This entry looks for an effective electron mass of 0.57 mₑ, to within 0.03 mₑ, among 14 crystals that contain phosphorus, calculating one candidate at a time with r2SCAN+D3(BJ) in VASP.

Previous calculations give these band gaps for the candidates.

```
candidate           band gap (eV)
Al2B2PN3 (Fmm2)              1.04
PCl5 (P4/nmm)                1.57
AlGePS (P3m1)                1.12
Mg2PCl (R3m)                 0.63
Mg2SiPbP4 (I-4)              1.12
MgPbP2 (I-42d)               0.82
Al8Sb4As3P (I-4m2)           1.01
AlB7P8 (Fmm2)                0.78
Al2PN (Pmc2_1)               1.01
P8Se11S (P1)                 2.01
AsPTe3 (C2/m)                0.34
AlInP2 (P-4m2)               1.89
Mg2PI (R3m)                  1.62
P2S3 (P2_1/c)                2.48
```

Within crystals that contain phosphorus, earlier results mostly pair a larger band gap with a larger effective electron mass. The selection follows this. For AsPTe3, the first candidate, the calculated effective electron mass is 0.13 mₑ. Since this falls short, a candidate with a larger band gap is chosen: AlGePS (1.12 eV), which returns 0.49 mₑ. With the value too low, PCl5 comes next for its larger band gap of 1.57 eV, and it gives 0.58 mₑ. That matches the target within tolerance, and the search ends with this crystal.